The question here is at which isotropic strain the pressure of MgSe (rock salt) reaches -4.0 GPa, within 0.3 GPa. We answer it with PBEsol calculations in the unnamed code. The list of possible settings is short: -3, -2.5, -2, -1.5, -1, -0.5, +0.5, +1, +2, +2.5 and +3 %. Nothing outside that list can be run.

At -3 %, our first calculation comes out at 7.1 GPa. The value so far is too high. We know that compressing the lattice raises the pressure, so the next setting should be on the side this points to. That is -1.5 %, and it gives 3.2 GPa. From the last two runs, a linear estimate says about +1.27 %. We go to +1 %, as close as we can get, and the result is -1.8 GPa. A straight line through the two most recent points crosses the target at about +2.10 %. Running at the nearest setting, +2 %, gives -3.4 GPa. Putting a straight line through the last two results puts the target at roughly +2.38 %. The closest setting is +2.5 %, and there we get -4.1 GPa. This is close enough to -4.0 GPa, and we can stop after five runs.